Here is our question. At which share of Y replaced by In does the mean nearest-neighbour distance of Y3AlO6 (R3) reach 1.9955 Å, within 0.0020 Å? We answer it with PBEsol calculations in VASP. Only the following settings can be chosen for a run: 0, 33.3, 66.7 and 100 %.

Let us start with 33.3 %. The result is 2.0090 Å.

We are too high. A single run cannot show the right direction. The second run, at 100 %, gives 1.9963 Å. That is what we wanted. The target of 1.9955 Å is reached within the tolerance, and the search ends after two runs.